Progress report: searching crystals with the spinel structure for a given elastic constant C11

My aim is a crystal among 9 crystals with the spinel structure with an elastic constant C11 of 297.40 GPa, give or take 6.00 GPa. I run PBE calculations in SIESTA for one candidate after another. Here are the known values of the mean nearest-neighbour distance for the candidates, taken from earlier calculations.

```
candidate	mean nearest-neighbour distance (Å)
Li2MoO4	1.9008
Mg2SiO4	1.8063
MgRh2O4	2.0503
Rb2MoO4	2.1151
HgAl2Se4	2.6099
Al2CdSe4	2.6090
Mg2SnO4	2.0466
Sc2CdO4	2.1473
MgIr2O4	2.0759
```

To choose the next candidate, I relied on earlier results for crystals with the spinel structure: in these, a larger mean nearest-neighbour distance mostly comes with a lower elastic constant C11. The first candidate is Mg2SnO4, with an elastic constant C11 of 184.42 GPa. Since the result is too low, I moved to Mg2SiO4, whose mean nearest-neighbour distance is smaller at 1.8063 Å. The result is 301.54 GPa. This is the crystal I was looking for, so the search ends after two runs.